Which of 13 crystals that contain barium has a volume per atom of 23.34 Å³, within 1.00 Å³? The volume per atom is calculated with PET-OMAD-S in UPET, one candidate at a time. The table below gives the known mean atomic mass of every candidate.

| candidate | mean atomic mass (u) |
|---|---|
| BaAl2In2 (Imm2) | 84 |
| BaAl2Si2 (Pnma) | 49 |
| Ba2AgSb (Heusler) | 126 |
| BaZrSe3 (Pnma) | 93 |
| BaI2 (P-62m) | 130 |
| BaCaWMoO8 (I-4) | 49 |
| BaBr2 (P-62m) | 99 |
| Ba4I5Cl3 (Pm) | 108 |
| BaCaGa4O8 (Imm2) | 42 |
| BaSi2 (P4_332) | 64 |
| Ba2ZrTiSe6 (P-3m1) | 89 |
| BaLi (CsCl type) | 72 |
| BaLi2GeS4 (I-42m) | 44 |

Among crystals that contain barium, previous calculations indicate that a higher mean atomic mass usually goes with a larger volume per atom. This trend informs which candidate to examine next. For Ba2ZrTiSe6, the first crystal examined, the result is 26.09 Å³. Since the value is too high, the next candidate should have a lower mean atomic mass. BaLi, with 72 u, gives 40.54 Å³. Despite its mean atomic mass, BaLi leaves the value further from the target than before. The guide is imperfect, and the search goes on from here. With the value above the target, BaCaGa4O8 is chosen for its lower mean atomic mass of 42 u. Its result is 13.86 Å³. The result falls short of the target, and the search turns to a higher mean atomic mass. The choice is BaSi2, at 64 u, which yields 24.78 Å³. The result exceeds the target, and the search turns to a lower mean atomic mass. The choice is BaAl2Si2, at 49 u, which yields 22.82 Å³. This crystal is therefore the one sought, and the search ends here.